### Selection of a crystal with a target maximum zone-centre phonon frequency without LO shift from crystals of two elements

Among 10 crystals of two elements, a crystal is sought whose maximum zone-centre phonon frequency without LO shift equals 336.6 cm⁻¹ to within 10.0 cm⁻¹. Candidates are calculated one after the other with HISS in the unnamed code. The table below lists the candidates together with their mean atomic masses, which are already known.

```
candidate             mean atomic mass (u)
TaSi2 (Fddd)                          79.0
TiCu (P4/nmm)                         55.7
Cu3Sn (Pmmn)                          77.3
Zn2Si (antifluorite)                  52.9
SnS (Pnma)                            75.4
PbS (rock salt)                      119.6
MoN (P6_3/mmc)                        55.0
CoGe2 (fluorite)                      68.1
TiS (NiAs type)                       40.0
NbAu3 (P4/mmm)                       171.0
```

Among crystals of two elements, a higher mean atomic mass has mostly gone with a lower maximum zone-centre phonon frequency without LO shift in earlier results, and the search makes use of this.

The search begins with CoGe2, which gives 249.1 cm⁻¹.

This is too low, so a crystal with a lower mean atomic mass is taken next: MoN, whose mean atomic mass is 55.0 u. It gives 658.0 cm⁻¹.

A straight line through the last two results puts the target at a mean atomic mass of about 65.3 u. Of those left, TiCu comes nearest (55.7 u), and it gives 330.9 cm⁻¹.

The search is complete, since this crystal meets the target, 336.6 cm⁻¹.